## The minimum direct gap of ZnTe (zinc blende) as a function of biaxial strain in the (110) plane

For ZnTe (zinc blende), we search for the biaxial strain in the (110) plane that gives a minimum direct gap of 2.08 eV within 0.01 eV. The runs use HSE06@PBE in GPAW. The crystal structures were relaxed with PBEsol beforehand. Calculations are available only at 0, +0.5, +1 and +1.5 %.

The first run, at +0.5 %, gives 2.16 eV. Too high so far. With one run, the way is unclear. We test +1.5 %, which gives 2.00 eV. A linear estimate from the last two runs gives about +1.00 %. We run at +1 %, the closest setting, and obtain 2.08 eV. This value is close enough to 2.08 eV. The search is complete after three runs.

The table below lists all runs in the order in which they were made.

```
strain (%)  minimum direct gap (eV)
0.5                            2.16
1.5                            2.00
1                              2.08
```